Screening crystals of space group R3m for a given maximum zone-centre phonon frequency without LO shift

Search over 14 crystals of space group R3m for a maximum zone-centre phonon frequency without LO shift of 994.4 cm⁻¹, to within 20.0 cm⁻¹. Calculations: PET-OMat-S in UPET, one crystal at a time. Known mean atomic mass for all candidates:

```
candidate  mean atomic mass (u)
Cd6PbS7                   79.01
BeGeAsP                   46.88
Y2Pd2SiTe                 91.06
AlAgAu5Sn                154.80
ZnCdIN                    79.67
TiVMoC2                   43.76
VTlC2                     69.84
GaSb3As4                  91.84
V2CoNiSi2                 45.95
AlBN2                     16.45
HfWSiC                   100.61
Si7Ge3                    41.45
Cd5Se4S                   91.00
Ni3IrSn4                 105.39
```

Earlier results for crystals of space group R3m show that those with a higher mean atomic mass mostly have a lower maximum zone-centre phonon frequency without LO shift. Used this to choose the next candidate. The first crystal calculated is Y2Pd2SiTe, giving 239.4 cm⁻¹. The value is too low, so the next pick has a lower mean atomic mass. AlBN2, with 16.45 u, gives 1001.1 cm⁻¹. This is the crystal sought (target 994.4 cm⁻¹). Search stopped after two runs.